Here we look for a crystal with a shear modulus of 31 GPa, within 1 GPa, among 12 crystals of space group Cm that contain arsenic. One candidate at a time is calculated with PBE using VASP. From earlier calculations we already know the formation energy of each candidate. The table lists them.

| candidate | formation energy (eV/atom) |
|---|---|
| Al3GaSbAs2P | −0.37 |
| AlGaIn2AsP3 | −0.34 |
| AlIn2As2P | −0.33 |
| Al2Ga2SbAs2P | −0.33 |
| AlGa3Sb2As2 | −0.23 |
| Al6Sb3As2P | −0.29 |
| AlGaSbAs | −0.27 |
| Al3As2P | −0.53 |
| Al4SbAsP2 | −0.42 |
| Al4AsP3 | −0.59 |
| Al4Sb2AsP | −0.32 |
| Al2InSb2As | −0.21 |

Earlier results for crystals of space group Cm that contain arsenic show that those with a higher formation energy mostly have a lower shear modulus. We can use this to guide the choice. We begin with Al4Sb2AsP. Its calculated shear modulus is 35 GPa. The value lies above the target. A crystal with a higher formation energy is therefore next: AlGa3Sb2As2, whose formation energy is −0.23 eV/atom. It gives 31 GPa. This is the crystal we were looking for, so the search is finished.